This memo sets out a search among 14 aluminium-doped crystals for a substitution energy of 1.43 eV within 0.20 eV, calculating one candidate at a time with PBE in VASP.

Values of change in volume per atom from earlier calculations are available for all candidates and are given here.

```
candidate	crystal structure	defect	change in volume (%)
Y2ScInN4	I-4m2	Al-doped, cell of 32 atoms	-1.32
TiSi3C4	P3m1	Al-doped, cell of 32 atoms	1.08
MgZnSe2	R-3m	Al-doped, cell of 28 atoms	0.25
CdSiH6	R-3	Al-doped, cell of 32 atoms	-0.07
Ga2InN3	R3	Al-doped, cell of 24 atoms	-3.58
ZnF2	rutile	Al-doped, cell of 24 atoms	0.38
ZnSiN2	Pna2_1	Al-doped, cell of 32 atoms	1.26
Si	I-43m	Al-doped, cell of 46 atoms	0.66
Mg4Si3SnN8	C2	Al-doped, cell of 32 atoms	1.52
WSiC2	P3m1	Al-doped, cell of 32 atoms	1.00
Mg2SnPCl3	P4/mmm	Al-doped, cell of 28 atoms	-3.78
Si2SnO6	C2	Al-doped, cell of 36 atoms	-0.14
MnSiO4	Cmmm	Al-doped, cell of 36 atoms	-0.45
Si2GeN4	Cc	Al-doped, cell of 28 atoms	0.12
```

Among aluminium-doped crystals, a larger change in volume per atom has generally gone with a higher substitution energy in earlier results, and the search is steered accordingly.

1. The first candidate is Al-doped Mg2SnPCl3, with a substitution energy of -0.87 eV.
2. This is below the target, so a crystal with a larger change in volume per atom was chosen next: Al-doped Y2ScInN4, whose change in volume per atom is -1.32 %. It gives -1.76 eV.
3. The result for Al-doped Y2ScInN4 does not follow the trend with change in volume per atom, so the change in volume per atom is clearly not all that counts. Next comes Al-doped Mg4Si3SnN8, chosen for its larger change in volume per atom of 1.52 % because the last result was too low, and it yields 1.82 eV.
4. From the last two results, a linear estimate puts the target at a change in volume per atom of roughly 1.21 %. Among those left, Al-doped ZnSiN2 is nearest with 1.26 %. It yielded 1.88 eV.
5. Al-doped ZnSiN2 departs from the rule of thumb, its result lying further from the target, so the change in volume per atom alone is an imperfect guide. Being too high, this points towards a smaller change in volume per atom. The candidate Al-doped WSiC2, with a change in volume per atom of 1.00 %, gives 0.49 eV.
6. Next comes Al-doped TiSi3C4, chosen for its larger change in volume per atom of 1.08 % because the last result was too low, and it yields 1.57 eV.

This is the crystal sought, and the search ends after six runs.